**Finding the pressure that gives Si3Ge3Sn2 (P3m1) a chosen lattice parameter c**

At what pressure does the lattice parameter c of Si3Ge3Sn2 (P3m1) reach 13.252 Å, to within 0.020 Å? We answer this with calculations using PBEsol in GPAW 26.7.0. The choice is restricted to 0, 2, 4 and 8 GPa, since these are the only settings at which a run can be made.

We begin at 8 GPa and obtain 13.095 Å.
So far the value is too low. Physics gives a clear hint here: pressure usually shortens the lattice parameters. Following that hint, we move to 4 GPa and obtain 13.258 Å.
That is close enough to the target of 13.252 Å, so we stop.
Interpolation between the runs places exactly 13.252 Å at about 4.15 GPa.